Which of 10 crystals that contain sodium has a formation energy of -1.105 eV/atom, within 0.050 eV/atom? The formation energy is calculated with SevenNet-l3i5 in SevenNet 0.13.0 for one candidate at a time. Earlier calculations provide the volume per atom for every candidate, as collected in the following table.

```
candidate     structure  volume per atom (Å³)
Na3AsS4         P-42_1c                23.108
NaSmO2         P6_3/mmc                18.601
Na3CaYSe4         P-43m                31.465
Na4SiGeS5O           Cm                23.375
KNa2AsO4          I-42m                15.840
NaCuF2           P4/mmm                12.104
NaInO2             P4mm                14.547
NaNbO3              R3c                12.590
KNaLa2Sn4O12       Pmm2                13.575
NaZnCO3F          P-6m2                11.765
```

For crystals that contain sodium, earlier results indicate that the formation energy is mostly higher where the volume per atom is larger. The search uses this as a guide. First comes KNa2AsO4, with a formation energy of -1.726 eV/atom. Too low a result calls for a larger volume per atom, and Na4SiGeS5O, with 23.375 Å³, gives -1.126 eV/atom. Since this is within the tolerance of the target value, this crystal is the one that was looked for, found after two runs.